To find which of 11 films that contain fluorine has an electron affinity of 2.01 eV within 0.10 eV, we run HSE06@PBE calculations in GPAW, one candidate at a time. The structures used here come from a prior relaxation with PBEsol. The table below summarizes what earlier calculations give for the band gap of each candidate.

| candidate | crystal structure | film | band gap (eV) |
|---|---|---|---|
| CsBrF6(11-20) | R-3 | 11.9 Å | 5.18 |
| HfNF(110) | half-Heusler | 12.7 Å | 4.32 |
| CaF2(010) | Pnma | 8.9 Å | 8.54 |
| LiF(110) | rock salt | 9.9 Å | 8.07 |
| Zr3Si3N6Cl2F4(010) | – | 7 Å, Cl at the surface | 4.26 |
| NaZnF3(001) | Pnma | 8.1 Å | 6.12 |
| SrCa2F6(100) | I4/mmm | 7.8 Å | 7.64 |
| ZnF2(110) | rutile | 6.7 Å | 5.83 |
| SnF2(001) | P4_12_12 | 6.2 Å | 4.00 |
| PdF4(100) | I4_1md | 6.6 Å | 1.32 |
| PbBrF(100) | P4/nmm | 10.4 Å | 3.76 |

For films that contain fluorine, a larger band gap has mostly gone along with a smaller electron affinity in earlier results. That trend guides which candidate to try.

The first candidate is SnF2(001), with an electron affinity of 2.59 eV. Since the result is above the target, the next candidate should have a larger band gap. We pick HfNF(110) (4.32 eV), which gives 1.45 eV. Too low, so a smaller band gap is called for. The next choice is Zr3Si3N6Cl2F4(010), at 4.26 eV, and it yields 2.47 eV. The search ended without a match. Going by the results so far and the rule that guided the search, the wanted crystal should have a band gap between 4.26 eV and 4.32 eV, but none of the untried candidates falls in that range. The closest result was that of Zr3Si3N6Cl2F4(010), at 2.47 eV.